# Dependence of the mean nearest-neighbour distance of Bi3SbTe6 (R3m) on the biaxial strain in the (0001) plane and search for a target value

The biaxial strain in the (0001) plane at which the mean nearest-neighbour distance of Bi3SbTe6 (R3m) reaches 3.1048 Å, within 0.0010 Å, is determined from calculations with PBE+D3 in CP2K. Runs can be carried out at -2.4, -1.6, -0.8 and 0 % and at no other settings.

A first run at 0 % gives 3.1125 Å. Because stretching a crystal usually moves its atoms apart, and the current value is too high, the search was moved to -1.6 %. There, 3.0964 Å was obtained.

Assuming a linear dependence between the last two points, the target would be reached at about -0.77 %. At -0.8 %, the nearest setting available, 3.1043 Å is obtained. The result therefore agrees with the target of 3.1048 Å within the tolerance, so no further runs were made. In total, three runs were required.